## Finding the pressure that sets the lattice parameter a of CuAgCl2 (P-4m2)

Which pressure brings the lattice parameter a of CuAgCl2 (P-4m2) to 3.741 Å? We accept results within 0.010 Å. Each run is done with GPAW 26.7.0 at the PBEsol level. Runs are only possible at 0, 1, 2, 3 and 4 GPa.

The search begins at 2 GPa, with a result of 3.669 Å.

The last result is too low. The relevant physics is that pressure usually shortens the lattice parameters. 1 GPa lies on the side this suggests. Its result is 3.745 Å.

This value is close enough to the target of 3.741 Å. The search took two runs.

For exactly 3.741 Å, interpolation gives a setting of about 1.05 GPa.